The aim of this experiment is to find the biaxial strain in the (0001) plane at which Cu (hcp) has a density of 8.556 g/cm³, with a tolerance of 0.010 g/cm³. The runs use PBE in CP2K. The possible settings for a run are limited to -0.8, 0, +0.8 and +1.6 %, so the answer has to be found among these values.

Starting at 0 %, the result is 8.731 g/cm³.

So far the result is too high. It is known that stretching a crystal usually lowers its density. The search therefore continues with +1.6 %, and the calculation returns 8.552 g/cm³.

The deviation from the target is now within the tolerance. The search therefore ends after two runs.

An exact value of 8.556 g/cm³ would, by interpolation, lie at about +1.564 %.